# A search among crystals that contain niobium for a chosen formation energy

Using PBEsol in VASP, I calculated the formation energy for one candidate at a time, to find which of 10 crystals that contain niobium reaches -2.1162 eV/atom within 0.1000 eV/atom. For each candidate, the volume per atom has been calculated previously and is given in the following table.

| candidate | structure | volume per atom (Å³) |
|---|---|---|
| TiNb2WO8 | Pm | 11.2 |
| HfNbW4C6 | P3m1 | 10.7 |
| TaNbSbAs2P | Cm | 18.4 |
| Nb2CuRu | P4/mmm | 15.1 |
| Ta3Nb3GaPt | R3 | 16.9 |
| ZrHfNbAlO8 | I-4 | 10.4 |
| K2NbSbO6 | Pmm2 | 12.6 |
| Nb3CoS6 | P6_322 | 16.0 |
| NbAu3Te3Se | R3m | 28.9 |
| TiNbAlO6 | P4_2nm | 10.3 |

For crystals that contain niobium, earlier results indicate that the formation energy is mostly higher where the volume per atom is larger. The choice of candidates followed this.

The first calculation, for Nb2CuRu, gave -0.0108 eV/atom. This value is too high. A smaller volume per atom was called for, so I chose TiNbAlO6, at 10.3 Å³, which gave -2.9848 eV/atom. From a linear estimate through the last two results, a volume per atom of about 11.7 Å³ would be needed. The nearest candidate left was TiNb2WO8, at 11.2 Å³, giving -2.5874 eV/atom. Since this falls short of the target, I turned to a crystal with a larger volume per atom, namely K2NbSbO6 (12.6 Å³), and obtained -2.1446 eV/atom. This is the crystal I was looking for, so the search ends here.